This study searches 9 crystals of space group I-4m2 that contain arsenic for an effective hole mass of 0.232 mₑ within 0.006 mₑ. Each candidate is evaluated in turn with r2SCAN+D3(BJ) as implemented in VASP.

For each candidate, the minimum direct gap is already available from earlier calculations and is reported below.

```json
[
  {"candidate": "Al4GaSb2As3", "minimum direct gap (eV)": 1.0},
  {"candidate": "AlGa4SbAs4", "minimum direct gap (eV)": 0.9},
  {"candidate": "AlGa4As4N", "minimum direct gap (eV)": 0.7},
  {"candidate": "Al3Ga2As5", "minimum direct gap (eV)": 1.6},
  {"candidate": "Al4GaAs3P2", "minimum direct gap (eV)": 1.9},
  {"candidate": "AlIn2As2P", "minimum direct gap (eV)": 1.2},
  {"candidate": "GaIn2As2P", "minimum direct gap (eV)": 0.6},
  {"candidate": "AlGa4As4P", "minimum direct gap (eV)": 1.5},
  {"candidate": "RbCa2AsSe", "minimum direct gap (eV)": 1.1}
]
```

For crystals of space group I-4m2 that contain arsenic, earlier data suggest that the effective hole mass is mostly larger where the minimum direct gap is larger, which is used to direct the search.

The first candidate, AlGa4As4N, gives an effective hole mass of 0.156 mₑ.

As this falls short of the target, a crystal with a larger minimum direct gap is chosen next: AlGa4SbAs4, with 0.9 eV, which gives 0.143 mₑ.

Contrary to expectation, AlGa4SbAs4 takes the result further from the target. The minimum direct gap is thus not all that matters, and the search proceeds. With the value too low, a larger minimum direct gap is sought, and Al4GaSb2As3 (1.0 eV) is selected. It returns 0.232 mₑ.

Agreement with 0.232 mₑ is achieved within the tolerance, identifying this crystal as the one sought.